I used PBEsol in FLEUR MaX-R8.1 to find which of 10 crystals of three elements reaches an effective hole mass of 1.47 mₑ. The tolerance was 0.06 mₑ, and each run covered one candidate. The crystal structures had been relaxed beforehand with PBE, a different method from the one used here.

Each candidate's minimum direct gap is known from earlier calculations, as follows:

| candidate | minimum direct gap (eV) |
|---|---|
| Zn2CdTe3 (P3m1) | 0.61 |
| AlInO3 (P6_3/mmc) | 2.37 |
| HfTiO4 (I-4m2) | 2.44 |
| Zn4PbS5 (I-4m2) | 1.64 |
| PbTiO3 (cubic perovskite) | 1.62 |
| PbTiO3 (R3m) | 2.48 |
| Al2SbAs (R3m) | 0.31 |
| Mg4CdO5 (Immm) | 2.60 |
| CdPbTe2 (P3m1) | 1.19 |
| LuYO3 (P3m1) | 3.93 |

I went by a trend seen in earlier results for crystals of three elements. Those with a larger minimum direct gap mostly have a larger effective hole mass.

I started with CdPbTe2, which gives 0.51 mₑ.

The value is too low. Next came Mg4CdO5, with a larger minimum direct gap of 2.60 eV. That gives 1.78 mₑ.

Joining the last two results with a straight line, the target falls at a minimum direct gap of about 2.26 eV. Of the remaining crystals, AlInO3 is closest, at 2.37 eV. It gives 1.45 mₑ.

That matches the target of 1.47 mₑ. The search ends with this crystal, after three runs.